The goal is a minimum direct gap of 2.949 eV, within 0.100 eV, among 10 crystals of three elements. Each candidate is calculated in turn, using TASK in GPAW 26.7.0. Before these calculations, the crystal structures were relaxed with PBEsol.

For guidance, the known mean atomic mass of every candidate is listed here.

| candidate | mean atomic mass (u) |
|---|---|
| ZnHgSe2 (P3m1) | 106 |
| CaCd2Sb2 (P-3m1) | 102 |
| Cd4TeSe3 (P-43m) | 102 |
| ZrNiSn (half-Heusler) | 90 |
| CuScO2 (R-3m) | 35 |
| AlInAs2 (P-4m2) | 73 |
| GaAlAs2 (P-4m2) | 62 |
| Si3Ge3N8 (C2) | 30 |
| KLaS2 (R-3m) | 61 |
| CdGeAs2 (I-42d) | 84 |

Among crystals of three elements, a higher mean atomic mass has mostly gone with a smaller minimum direct gap in earlier results, and the search uses this as a guide.

The first candidate is Cd4TeSe3, with a minimum direct gap of 1.855 eV. The value lies below the target. Next is CdGeAs2, whose mean atomic mass of 84 u is lower, and it gives 0.547 eV. Contrary to the rule of thumb, CdGeAs2 moved further from the target. Mean atomic mass alone does not decide the outcome, and we carry on. With the result too low, we turn to CuScO2, which has a lower mean atomic mass (35 u). Result: 2.917 eV. This crystal is the one sought, so the search ends after three runs.